Biaxial strain in the (0001) plane as a means to set the mean nearest-neighbour distance of LiNbO3 (R-3c)

The target is a mean nearest-neighbour distance of 2.0038 Å ± 0.0010 Å for LiNbO3 (R-3c). The required biaxial strain in the (0001) plane is found from PBE runs in VASP. The accessible settings are restricted to 0, +0.5, +1 and +1.5 %.

Starting at 0 % gives 1.9892 Å. The current value is too low, and stretching a crystal usually moves its atoms apart. The search therefore moves to +1 %, with 2.0038 Å. This is within tolerance, and the search ends.